This search looks for the pressure that gives HfO2 (P4_2/nmc) an elastic constant C13 of 84 GPa, within 1 GPa. Each run is a calculation with r2SCAN in VASP. The calculations could be run only at 0, 2.5, 5 and 7.5 GPa.

We start at 2.5 GPa. The result is 76 GPa. That is too low. A single run does not show which way to go, so a second run follows at 0 GPa. It gives 70 GPa.

By a linear estimate, the target lies near 5.8 GPa. The next run uses the closest setting, 5 GPa. It returns 84 GPa. That is within the tolerance, so the search ends here.